We search for the biaxial strain in the (001) plane that brings the volume per atom of Al2GaInN4 (Cm) to 12.284 Å³, within 0.020 Å³, using PBE calculations in Quantum ESPRESSO. Calculations are available only at -1.6, -0.8, 0, +0.8 and +1.6 %.

The run at 0 % comes first and gives 12.170 Å³. The value so far is too low. Since stretching a crystal usually gives it more volume, the next setting is +1.6 %, which gives 12.409 Å³.

A straight line through the two latest results meets the target near +0.76 %, so +0.8 % is run next. It gives 12.290 Å³. This lies within the tolerance, and the search is complete.